## Finding the right share of V replaced by Mo for a chosen lattice parameter c in V2C (CdI2 type)

The goal is a lattice parameter c of 4.5589 Å for V2C (CdI2 type), give or take 0.0100 Å. The question is what share of V replaced by Mo gets there. We use PBEsol calculations in the unnamed code to find out. Runs were possible at a fixed set of settings only. These were 0, 25, 50, 87.5 and 100 %.

At 87.5 %, the calculation gives 4.5926 Å. The result is above the target. We need a second point to learn the direction. At 25 %, we get 4.5057 Å. A linear estimate from the last two results points to about 63 %. We run the closest setting, 50 %, and get 4.5361 Å. The best the search can offer is 50 %, with 4.5361 Å. It is not within the tolerance. The target of 4.5589 Å lies between the results for the neighbouring settings 50 % and 87.5 %. On a straight line between those results, it would be reached at about 65 %.